To find a crystal among 12 crystals that contain magnesium with a Young's modulus of 159.20 GPa (within 5.00 GPa), candidates were calculated one after another at the SevenNet-l3i5 level using SevenNet. The following table collects the formation energies of the candidates, which are known from earlier calculations.

```
candidate              formation energy (eV/atom)
MgAu (CsCl type)                          -0.6184
Mg3Cd2Te3Se2 (Cm)                         -0.8097
MgGaInO4 (Imma)                           -1.9734
MgZnCdTe3 (P3m1)                          -0.6005
Ca2MgPdPt (Imm2)                          -0.7810
Mg2SnPF3 (P4/mmm)                         -1.8823
MgGeO3 (Pnma)                             -2.0299
BaMgGe (half-Heusler)                     -0.3780
Mg3CdCu2Te6 (Pm)                          -0.4821
MgHg2Te3 (I-4m2)                          -0.4013
Mg3CuS4 (P-6m2)                           -1.0065
Mg3PbTe2Se2 (Pm)                          -0.8469
```

Since earlier results for crystals that contain magnesium show that a higher formation energy mostly goes with a lower Young's modulus, the candidates are chosen with this in mind.

For the first candidate, Ca2MgPdPt, the calculation gives 62.55 GPa. Being too low, this led us to a candidate with a lower formation energy, namely Mg2SnPF3 (-1.8823 eV/atom), for which the calculation gives 81.85 GPa. Since the result falls short of the target, we moved to a lower formation energy and calculated MgGeO3 (-2.0299 eV/atom), obtaining 266.72 GPa. On a linear estimate from the two most recent results, the target corresponds to a formation energy near -1.9441 eV/atom. The closest remaining candidate is MgGaInO4, at -1.9734 eV/atom. Its result is 161.42 GPa. As this value agrees with 159.20 GPa within the tolerance, this is the crystal sought, and the search ends here.